Identification of a crystal with a given minimum direct gap from among crystals of two elements

Using PBE0@PBE in GPAW, the minimum direct gap is calculated for one candidate after another, in order to find which of 10 crystals of two elements reaches 1.73 eV within 0.20 eV. All calculations use crystal structures that had previously been relaxed with PBE. The table below lists the mean atomic mass of each candidate, which is already known.

```
candidate          mean atomic mass (u)
SnF2 (P4_12_12)                    52.2
GeO2 (P3_221)                      34.9
WO3 (R-3c)                         58.0
Ta2O5 (I4/mmm)                     63.1
Na2Te (Pnma)                       57.9
BP (R-3m)                          20.9
BiSb (R3m)                        165.4
BN (zinc blende)                   12.4
SnC (zinc blende)                  65.4
Si3N4 (Fd-3m)                      20.0
```

Among crystals of two elements, the minimum direct gap has in earlier results mostly fallen as the mean atomic mass rises, and the search is guided accordingly.

For Si3N4, the first candidate, the calculation gives 5.38 eV.

The value is too high. Taking SnC next, whose mean atomic mass is 65.4 u and thus higher, gives 1.86 eV.

The result matches the target of 1.73 eV within the tolerance, so this crystal is the one looked for, found after two runs.